Which of 12 crystals of space group P3m1 has an elastic constant C13 of 73 GPa, within 7 GPa? The elastic constant C13 is calculated with PET-OMat-S in UPET 0.3.1, one candidate at a time. The table lists the volume per atom of each candidate from earlier calculations.

| candidate | volume per atom (Å³) |
|---|---|
| Ta3MoN2 | 13.3 |
| Ti4MoAs4C | 15.5 |
| Mg2Cd4SeS5 | 25.8 |
| Ni2Ru2SiGe | 12.5 |
| HfTi2W3N6 | 10.3 |
| Al3GaIn2As6 | 25.5 |
| NiAuPdSn | 18.6 |
| Al2Ga3BN6 | 10.3 |
| CdCu3S4 | 19.5 |
| Cd2SeS | 28.0 |
| Ga3InSb2As2 | 28.4 |
| Cd3TeSeS | 30.7 |

Earlier data on crystals of space group P3m1 show that the elastic constant C13 is mostly lower where the volume per atom is larger. This holds for crystals of space group P3m1 and directs the search.

A first calculation for Ga3InSb2As2 yields 20 GPa. Since the value is below the target, CdCu3S4 is chosen for its smaller volume per atom of 19.5 Å³. Its result is 55 GPa. Linear estimation places the target at a volume per atom near 14.9 Å³. Among the candidates left, Ti4MoAs4C lies nearest, at 15.5 Å³, and its result is 116 GPa. A linear estimate from the last two results gives a volume per atom of about 18.3 Å³. Of the remaining candidates, NiAuPdSn (18.6 Å³) is closest. It yields 76 GPa. This is the crystal sought. The search took four runs.